At what biaxial strain in its plane does the minimum direct gap of ZrTiSeS3O2 (single layer) come to 1.02 eV, give or take 0.02 eV? This search answers the question with LDA calculations run in SIESTA 5.4.2. The atomic positions and cell shapes had already been relaxed with PBEsol, not with the method used for these calculations. Runs are available at 0, +1, +2 and +4 % and at no other settings.

A first calculation at 0 % returns 0.58 eV. With the starting setting at the edge of what is available and its result below the target, the search can only proceed in one direction. It moves to +2 %, where the calculation returns 0.81 eV. The linear estimate from the last two runs is about +3.8 %. The nearest setting we can use is +4 %, and it gives 1.02 eV. This is within the tolerance, so the search is complete.

Each of the runs above appears in the table below, in the order it was made.

| strain (%) | minimum direct gap (eV) |
|---|---|
| 0 | 0.58 |
| 2 | 0.81 |
| 4 | 1.02 |